## Screening crystals that contain tin for a target mean nearest-neighbour distance

The question here is which of 12 crystals that contain tin has a mean nearest-neighbour distance of 2.274 Å, within 0.040 Å, where the mean nearest-neighbour distance is calculated with vdW-DF-cx in SIESTA one candidate at a time. The following table lists the mean atomic mass of all candidates, which is already available.

```
candidate      structure  mean atomic mass (u)
SnO2              rutile                    50
Ni3Ag3Sn2           Amm2                    92
MgZn2Sn3O6          P3m1                    51
Ba2SnPbO6         P4/mmm                    70
HgSnTeSe          P4/mmm                   131
MgCdGeSnO6            R3                    42
Sn2TeSe           P4/mmm                   111
HfNiSn      half-Heusler                   119
Hf3SnSe8            C2/m                   107
Si3Sn              P-4m2                    51
WSnO5               I4mm                    55
Ni5AuSn2            Amm2                    91
```

Since earlier results for crystals that contain tin show that those with a higher mean atomic mass mostly have a larger mean nearest-neighbour distance, we let the mean atomic mass guide which candidate comes next. The first candidate is HgSnTeSe, and its mean nearest-neighbour distance comes out as 2.972 Å. The target lies below this value. The next crystal should have a lower mean atomic mass, and Ni5AuSn2, at 91 u, is chosen. Its result is 2.570 Å. A straight line through the last two results puts the target at a mean atomic mass of about 62 u. Of the remaining candidates, WSnO5 comes nearest with 55 u, and it gives 1.863 Å. Fitting a straight line through the two most recent results gives a mean atomic mass of about 76 u, and the nearest remaining candidate, Ba2SnPbO6 at 70 u, yields 2.274 Å. This crystal therefore fulfils the search, which ends after four runs.